### On the biaxial strain in the (111) plane required for a given strain normal to the plane of NaI (rock salt)

For NaI (rock salt), the biaxial strain in the (111) plane is sought at which the strain normal to the plane comes to 0.849 %, within 0.080 %. Each run is a calculation with TPSS in VASP. The set of settings at which calculations were possible is limited to -1, -0.5, +0.5 and +1 %.

The starting point is -0.5 %, for which the calculation returns 0.426 %. Given that the present result is too low, and given that a crystal that is stretched in a plane usually gets thinner across it, the appropriate next setting is -1 %. It gives 0.861 %. The target is thus reached within the tolerance, and the search ends here.